At which biaxial strain in the (001) plane does the volume per atom of La2YAl3O9 (Cmmm) reach 11.01 Å³, within 0.02 Å³? SevenNet-0 calculations in SevenNet answer this. Only 0, +0.8, +1.6 and +2.4 % are available as settings for the runs.

The run at 0 % comes first and returns 10.81 Å³.

The current result is too low. Because stretching a crystal usually gives it more volume, the step goes to +0.8 %. It gives 10.91 Å³.

The linear estimate from the last two runs is about +1.60 %, so the next run is at +1.6 %, the closest available setting: 11.02 Å³.

The result is close enough to 11.01 Å³, and the search ends here.